The aim was to identify the share of Ba replaced by Na at which BaSi2 (CdI2 type) has a lattice parameter c of 5.2652 Å, within 0.0020 Å. To this end, MACE-MPA-0 calculations were carried out with MACE. Runs can be performed only at the settings 0, 5.56, 11.11 and 16.67 %, and no intermediate values are accessible.

A first run at 16.67 % gave 5.2848 Å. The first run sat at the edge of the available settings and exceeded the target. The search therefore moved inward to 5.56 %, where the result was 5.2654 Å. The deviation from the target of 5.2652 Å is smaller than the tolerance, and the search was stopped at this point.